Target density for AlGaAsP (Pmm2): search over biaxial strain in the (100) plane

The biaxial strain in the (100) plane is sought at which AlGaAsP (Pmm2) has a density of 3.79 g/cm³, to within 0.01 g/cm³. The density is calculated with PBEsol using VASP 6.6.1. Calculations are available only at the following settings: 0, +0.75, +1.5 and +2.25 %.

At +1.5 %, the first run yields 3.83 g/cm³.

It is known that stretching a crystal usually lowers its density. As the value was too high, the search moved to +2.25 %, and the result was 3.79 g/cm³. The result agrees with the target of 3.79 g/cm³ within the tolerance, so no further runs were made.